# Choice of the pressure for a wanted effective hole mass in HfSi2GeO8 (Pmmm)

For HfSi2GeO8 (Pmmm), an effective hole mass of 1.616 mₑ is wanted, within 0.010 mₑ. The pressure that gives it is found from PBEsol calculations in GPAW. Only the settings 0, 5, 10 and 20 GPa are available for runs.

A first run at 0 GPa gives 1.715 mₑ. Too high a value was returned by the first run. That run had been made at an extreme setting. For this reason the remaining candidates all lie on one side, and 10 GPa is taken next. The result is 1.641 mₑ. The step went the right way. It fell short, so 20 GPa is taken next. It gives 1.584 mₑ. Between 10 GPa and 20 GPa, no further settings are available. The target of 1.616 mₑ falls between their results, but neither is within the tolerance. The closer value, 1.641 mₑ, is given by 10 GPa. By a straight line between the two results, the target would be reached at about 14.4 GPa.